We look for the pressure that brings the density of CoMo2 (fluorite) to 9.378 g/cm³, with a tolerance of 0.010 g/cm³, using PBEsol calculations in VASP. The set of available settings is limited to 0, 1.5, 3, 4.5 and 6 GPa.

A first run at 4.5 GPa yields 9.324 g/cm³.

The value so far is too low. Since pressure raises the density, the next setting should be 6 GPa, which gives 9.380 g/cm³. That is within the tolerance, so the search finishes after two runs.